### Setting the in-plane stress of ZrHf4N5 (I4/m) by varying the biaxial strain in the (001) plane

Our question concerns ZrHf4N5 (I4/m): which biaxial strain in the (001) plane yields an in-plane stress of 4.3 GPa within 1.0 GPa? We proceed by running PET-OMAD-S calculations in UPET 0.3.1. Calculations are available only at -1.6, -0.8, +0.8 and +1.6 %, so the answer has to be one of these settings.

We begin at -1.6 % and obtain -11.2 GPa. The value so far is too low. Since more stretching needs more tensile stress, the next setting to try is +0.8 %, which gives 5.0 GPa. That is close enough to 4.3 GPa, and the search stops after two runs. For the record, interpolating between the runs gives about +0.696 % as the setting for exactly 4.3 GPa.